**GaAlP2 (P-4m2): setting the mean nearest-neighbour distance through the choice of pressure**

I searched for the pressure that gives GaAlP2 (P-4m2) a mean nearest-neighbour distance of 2.3219 Å, accepting a deviation of 0.0020 Å. All runs used LDA with CP2K. Runs are possible at 0, 1.5, 3 and 4.5 GPa and at no other settings.

At 0 GPa, the calculation gives 2.3451 Å.

Because pressure usually brings the atoms closer together, and the current value is too high, the appropriate next step is 1.5 GPa. The run there gives 2.3324 Å.

A straight line through the last two runs reaches the target at about 2.7 GPa. The nearest available setting is 3 GPa, which gave 2.3206 Å.

That is close enough to the target of 2.3219 Å, and the search concludes after three runs.